Target: a volume per atom of 32.405 Å³ for Te (P3_221), give or take 0.006 Å³. The setting to find is the strain along [0001] under uniaxial stress. Calculations are done with PBE+D3(BJ) in CP2K 2026.2. The available settings are 0, +1.2, +2.4 and +3.6 %. There are no runs at any other setting.

The first calculation, at 0 %, yields 32.288 Å³. We know that stretching a crystal usually gives it more volume. With the current value too low, that points to +2.4 %, and the run there gives 32.371 Å³.

A linear estimate from the last two runs gives about +3.4 %. The closest available setting is +3.6 %, and it gives 32.406 Å³. That meets the target of 32.405 Å³ within the tolerance, which ends the search.